## Finding the strain along a shortest lattice vector under uniaxial stress at which Ba3SnO4 (single layer) reaches a target minimum direct gap

To answer at which strain along a shortest lattice vector under uniaxial stress the minimum direct gap of Ba3SnO4 (single layer) reaches 0.738 eV within 0.010 eV, runs with PBEsol in GPAW 26.7.0 are carried out. Only the settings -1, 0, +1 and +2 % were available for the runs.

Starting at 0 %, the calculation gives 0.806 eV. Since the value is too high and one run alone cannot show the direction, a second run follows at -1 %, giving 0.744 eV. Here the tolerance is met, and the search stops after two runs in total.